We searched for the biaxial strain in the (001) plane that brought the density of NaCl (rock salt) to 2.142 g/cm³, to within 0.005 g/cm³, using PBEsol calculations in ABINIT 10.8.3. Only a fixed set of settings was available for the simulations: -1.5, -0.75, 0, +0.75 and +1.5 %.

A first calculation at 0 % yielded 2.192 g/cm³. The value so far was too high. Since stretching a crystal usually lowers its density, the next run used +1.5 %, which gave 2.141 g/cm³. The value was within the tolerance of the target, which ended the search after two runs.